At which biaxial strain in the (0001) plane does the mean nearest-neighbour distance of AlInSbP (R3m) come to 2.599 Å, within 0.003 Å? This is answered with PET-OMat-S in UPET. The calculations cover only the settings -2.4, -1.2, 0, +1.2 and +2.4 %.

The first run, at 0 %, gives 2.584 Å. So far the value is too low. It is known that stretching a crystal usually moves its atoms apart. The search therefore moves to +1.2 %, which gives 2.597 Å. With this, the target is reached. Two runs were needed in total.